## Which strain along [001] under uniaxial stress gives SiGeO4 (Cmmm) the desired band gap

We ask at which strain along [001] under uniaxial stress the band gap of SiGeO4 (Cmmm) reaches 3.054 eV, within 0.020 eV. PBE calculations in FLEUR answer this. We used structures relaxed with PBEsol. Calculations are available only at -2, -1, 0, +1 and +2 %.

Run one uses 0 % and gives 2.960 eV. This falls short of the target. A single run gives no direction. At +2 %, the result is 2.759 eV.

A straight line through the last two points meets the target near -0.9 %. We take -1 %, the nearest setting, which gives 3.060 eV. The target is reached at -1 %, with 3.060 eV. In total, we made three runs.

A full list of the runs, in order, is given below.

| strain (%) | band gap (eV) |
|---|---|
| 0 | 2.960 |
| 2 | 2.759 |
| -1 | 3.060 |